Problem: which of the 11 crystals that contain mercury has a mean nearest-neighbour distance of 2.3680 Å, to within 0.0200 Å? The mean nearest-neighbour distance is calculated with PET-OMAD-S in UPET 0.3.1, one candidate at a time.

Each candidate's mean atomic mass is already available and is listed here.

| candidate | structure | mean atomic mass (u) |
|---|---|---|
| CdHgAsBr | R3m | 116.96 |
| ZnHg2SeS2 | P1 | 101.61 |
| Ga5Hg | P-6m2 | 91.53 |
| Cd4HgSe4S | R3m | 99.82 |
| Cs4HgP2 | R-3m | 113.45 |
| Hg2Pt | P4/mmm | 198.75 |
| HgS | NiAs type | 116.33 |
| HgSiN2 | R3m | 64.17 |
| Cu2HgPbSeS3 | Cm | 88.75 |
| Zn3CdHg4Te8 | Cm | 133.23 |
| HgSnTeSe | R3m | 131.47 |

For crystals that contain mercury, earlier results show the mean nearest-neighbour distance is mostly larger where the mean atomic mass is higher. That points the way.

1. We begin with Zn3CdHg4Te8, which gives 2.7248 Å.
2. Too high, so Cd4HgSe4S is tried next, with its lower mean atomic mass of 99.82 u. Result: 2.6024 Å.
3. The result is too high, so a crystal with a lower mean atomic mass comes next: HgSiN2, with a mean atomic mass of 64.17 u. It gives 1.8508 Å.
4. Linearly, the target corresponds to a mean atomic mass of about 88.70 u. Among the remaining crystals, Cu2HgPbSeS3, with 88.75 u, is nearest. It gives 2.3568 Å.

This is the crystal we were looking for, so the search ends here.